### Finding the pressure that gives ZrTaPb2O6 (P4/mmm) the right density

At what pressure does ZrTaPb2O6 (P4/mmm) arrive at a density of 9.34 g/cm³, give or take 0.03 g/cm³? The search below answers this with optB88-vdW calculations in CP2K. Runs are available at 0, 4, 8 and 12 GPa and at no other settings.

The first run, at 8 GPa, gives 9.53 g/cm³. It is known that pressure raises the density. Since the value found so far is too high, the search shifts accordingly to 0 GPa, where the result is 9.13 g/cm³. A straight line through the last two runs reaches the target at about 4.2 GPa. The nearest available setting is 4 GPa, which gives 9.34 g/cm³. That falls inside the tolerance, which brings the search to a close.

Taken together, the calculations described so far appear in the following table in the order in which they were run.

| pressure (GPa) | density (g/cm³) |
|---|---|
| 8 | 9.53 |
| 0 | 9.13 |
| 4 | 9.34 |